Among 14 films with (010) faces that contain sulfur, we seek one with an electron affinity of 3.0 eV ± 0.1 eV, computing candidates in turn with PBE using GPAW. The underlying crystal structures were obtained by relaxation with PBEsol.

From earlier calculations, the candidates have the following band gaps:

```
candidate         crystal structure    film  band gap (eV)
Sn2TeS(010)                      Cm   8.5 Å          0.695
ZrS2(010)                    P2_1/c   6.3 Å          0.875
MgCd3Se2S2(010)                  Cm   6.3 Å          1.971
Zn5SeS4(010)                     Cm   3.8 Å          3.035
SnS(010)                       Pnma   8.0 Å          1.107
Al2GaInS6(010)                   Cm   5.5 Å          1.842
Sn2S3(010)                     Pnma   3.8 Å          2.189
Bi2Sb2Te3S3(010)                 Cm   4.1 Å          1.466
NaBiS2(010)                    Fdd2   8.7 Å          0.912
ZnCd2SeS2(010)                 Imm2  12.2 Å          1.536
BaSnS2(010)                  P2_1/c   6.0 Å          1.993
Si2CSO(010)                      Cc   9.3 Å          2.048
Na2Zn2S3(010)                P2_1/c   3.5 Å          2.574
PdSeS(010)                   P2_1/c   5.7 Å          0.540
```

The choice is guided by earlier results for films with (010) faces that contain sulfur: those with a larger band gap mostly have a smaller electron affinity.

For PdSeS(010), the first candidate, the electron affinity is 4.6 eV.

To lower the result, the next candidate has a larger band gap: Sn2S3(010) at 2.189 eV, yielding 3.5 eV.

From a straight line through the last two points, the target lies at a band gap near 2.939 eV. We calculate Zn5SeS4(010) (3.035 eV) and obtain 3.0 eV.

This crystal meets the target of 3.0 eV, ending the search after three runs.